Searching gallium vacancies in crystals that contain antimony for a given defect formation energy

Which of 17 gallium vacancies in crystals that contain antimony has a defect formation energy of 2.546 eV, within 0.060 eV? I calculate the defect formation energy with PET-MAD-S 1.6 in UPET 0.3.1, one candidate at a time. For each candidate, the outward shift of the neighbours is known from earlier work, and I collect the values in the following table.

```json
[
  {"candidate": "Al2Ga4Sb3P3", "crystal structure": "P-4m2", "defect": "Ga vacancy (site 1 of 2), cell of 23 atoms", "mean outward shift of neighbours (Å)": -0.332},
  {"candidate": "Al3GaSbAs3", "crystal structure": "R3m", "defect": "Ga vacancy, cell of 31 atoms", "mean outward shift of neighbours (Å)": -0.201},
  {"candidate": "AlGa2BSb4", "crystal structure": "R3m", "defect": "Ga vacancy (site 2 of 2), cell of 31 atoms", "mean outward shift of neighbours (Å)": -0.273},
  {"candidate": "Ga4In2Sb3P3", "crystal structure": "Pmm2", "defect": "Ga vacancy (next to 4 P), cell of 23 atoms", "mean outward shift of neighbours (Å)": -0.272},
  {"candidate": "AlGa2Sb2As", "crystal structure": "Cm", "defect": "Ga vacancy (next to 1 As and 3 Sb), cell of 35 atoms", "mean outward shift of neighbours (Å)": -0.234},
  {"candidate": "GaSb", "crystal structure": "zinc blende", "defect": "Ga vacancy, cell of 31 atoms", "mean outward shift of neighbours (Å)": -0.299},
  {"candidate": "GaIn3SbP3", "crystal structure": "R3m", "defect": "Ga vacancy, cell of 31 atoms", "mean outward shift of neighbours (Å)": -0.497},
  {"candidate": "AlGaIn2Sb4", "crystal structure": "R3m", "defect": "Ga vacancy, cell of 31 atoms", "mean outward shift of neighbours (Å)": -0.269},
  {"candidate": "AlGa2Sb3", "crystal structure": "P3m1", "defect": "Ga vacancy (site 1 of 2), cell of 23 atoms", "mean outward shift of neighbours (Å)": -0.236},
  {"candidate": "AlGa3Sb3As", "crystal structure": "R3m", "defect": "Ga vacancy (site 2 of 3), −1.5% biaxial strain in the (0001) plane, cell of 31 atoms", "mean outward shift of neighbours (Å)": -0.287},
  {"candidate": "GaAlSb2", "crystal structure": "Cm", "defect": "Ga vacancy, −1% biaxial strain in the (11-20) plane, cell of 31 atoms", "mean outward shift of neighbours (Å)": -0.281},
  {"candidate": "Ga3Sb2As", "crystal structure": "P3m1", "defect": "Ga vacancy (next to 4 Sb), cell of 23 atoms", "mean outward shift of neighbours (Å)": -0.270},
  {"candidate": "Ga2SbAs", "crystal structure": "P3m1", "defect": "Ga vacancy (next to 1 As and 3 Sb), cell of 35 atoms", "mean outward shift of neighbours (Å)": -0.319},
  {"candidate": "Ga2InSb2P", "crystal structure": "P3m1", "defect": "Ga vacancy (next to 3 P and 1 Sb), cell of 23 atoms", "mean outward shift of neighbours (Å)": -0.514},
  {"candidate": "Ga6Bi5Sb", "crystal structure": "Pmm2", "defect": "Ga vacancy (site 4 of 4), cell of 23 atoms", "mean outward shift of neighbours (Å)": -0.314},
  {"candidate": "GaInSb2", "crystal structure": "R3m", "defect": "Ga vacancy, cell of 27 atoms", "mean outward shift of neighbours (Å)": -0.258},
  {"candidate": "AlGa2InSb4", "crystal structure": "R3m", "defect": "Ga vacancy (site 2 of 2), cell of 31 atoms", "mean outward shift of neighbours (Å)": -0.256}
]
```

In earlier results for gallium vacancies in crystals that contain antimony, the outward shift of the neighbours and the defect formation energy mostly rise together: a larger outward shift of the neighbours usually means a higher defect formation energy. I let this guide the search.

1. I begin the search with the Ga vacancy in Ga2SbAs and obtain 2.221 eV.
2. Too low. The next candidate should have a larger outward shift of the neighbours, so I pick the Ga vacancy in AlGaIn2Sb4 (-0.269 Å), which gives 2.386 eV.
3. I draw a straight line through the last two points and read off an outward shift of the neighbours of about -0.221 Å. Among those left, the Ga vacancy in AlGa2Sb2As (-0.234 Å) is nearest, and I get 2.636 eV.
4. By a straight line through the two latest results, the target should lie at an outward shift of the neighbours near -0.247 Å. The remaining crystal closest to this is the Ga vacancy in AlGa2InSb4 (-0.256 Å). Its result is 2.437 eV.
5. A straight line through the last two results puts the target at an outward shift of the neighbours of about -0.244 Å. Of the candidates left, the Ga vacancy in AlGa2Sb3 comes nearest (-0.236 Å), and it gives 2.506 eV.

With this result I have found the crystal I was looking for.